Task: find the shear strain between [001] and [110] that brings the mean nearest-neighbour distance of Ta3Mo3N4 (P4mm) to 2.150 Å. The result may deviate by 0.001 Å. We compute with PBEsol in VASP. The search is limited to the settings 0, +2.25, +4.5 and +6.75 %.

We start at +2.25 %. The result is 2.154 Å.
The result exceeds the target. We need a second point to see the trend. At 0 %, the value is 2.158 Å.
A straight line through the last two runs reaches the target at about +4.5 %. The nearest available setting is +4.5 %. It gives 2.150 Å.
The result is close enough to 2.150 Å. No further run is needed.